**Picking one of the crystals that contain oxygen by its minimum direct gap**

The goal is a minimum direct gap of 3.83 eV, within 0.20 eV. The candidates are 11 crystals that contain oxygen. We compute them one by one using r2SCAN+D3(BJ) in VASP 6.6.1. The structures were relaxed beforehand. That was done with PBE+D3(BJ).

Before any run, we have the mean atomic mass of each candidate. It is listed below.

| candidate | structure | mean atomic mass (u) |
|---|---|---|
| Mg3ZnO4 | P4mm | 25.29 |
| ZnSn3O4 | P4mm | 60.69 |
| SiSb2O5 | Imm2 | 43.95 |
| CdSnO2 | P4/nmm | 65.78 |
| ZnCdSn2O4 | P4mm | 59.90 |
| AlGaO3 | R3m | 28.94 |
| AlHO2 | Pnnm | 15.00 |
| Li2TeO3 | C2/c | 31.58 |
| BPO4 | I222 | 17.63 |
| Bi3As5O12 | P1 | 59.68 |
| ZnPb3O4 | P4mm | 93.87 |

Earlier results for crystals that contain oxygen show a trend. Those with a higher mean atomic mass mostly have a smaller minimum direct gap. We use this to guide the choice.

Take CdSnO2 first. It gives 1.45 eV. The value is below the target. Next comes a crystal with a lower mean atomic mass: SiSb2O5, at 43.95 u. Its result is 1.60 eV. We fell short. So we pick BPO4, which has a lower mean atomic mass of 17.63 u. The result is 6.97 eV. The last two results define a straight line. That line reaches the target near a mean atomic mass of 33.02 u. So we take Li2TeO3, at 31.58 u, and get 3.94 eV. This is close enough to 3.83 eV. So this crystal is the one we wanted.